Using Quantum ESPRESSO 7.5 and PBEsol, a series of runs was performed on GaN (wurtzite) to locate the biaxial strain in the (0001) plane at which its elastic constant C33 equals 398.1 GPa within 2.0 GPa. Calculations are available only at -2.25, -1.5, -0.75 and 0 %.

The search begins at 0 %, where the result is 383.9 GPa. The value from the first run, taken at an end of the range, was too low. Since the search cannot go further in that direction, it proceeds to -1.5 %, where the value is 415.9 GPa.

A linear estimate from the last two results places the target near -0.67 %, so the next run is made at -0.75 %, yielding 399.4 GPa. The tolerance is satisfied with this run, which concludes the search after three runs.

The runs described above are listed below in the order in which they were carried out.

| strain (%) | C33 (GPa) |
|---|---|
| 0 | 383.9 |
| -1.5 | 415.9 |
| -0.75 | 399.4 |